The biaxial strain in the (100) plane required for a chosen band gap in KAg2PS4 (I-42m)

In this exercise, the biaxial strain in the (100) plane is varied until the band gap of KAg2PS4 (I-42m) equals 2.53 eV within 0.01 eV. The values are calculated with GLLB-SC using GPAW. Before these calculations, the structures were relaxed with a different method, PBEsol. The search is restricted to the settings at which runs can be performed, namely 0, +1, +2 and +3 %.

The first run, at +1 %, gives 2.47 eV. This value is too low. One run alone cannot show which way to go, so we next calculate at +2 %, with the result 2.52 eV. This value is close enough to 2.53 eV, and the search is complete after two runs.